The question for Ge (P6_3/mmc) is at which thickness of a hydrogen-capped film with (10-10) faces its electron affinity reaches 3.22 eV, within 0.02 eV. We answer it with PBE calculations in CP2K. Structural relaxation was done separately and earlier, with PBEsol. For this study, runs are limited to 3.5, 6.9, 10.4 and 13.8 Å, with nothing in between.

We start at 10.4 Å and get 3.06 eV.

That is too low, and one run does not show which way to move, so the second run goes at 13.8 Å. It gives 3.21 eV. That is inside the tolerance, so the search stops here after two runs.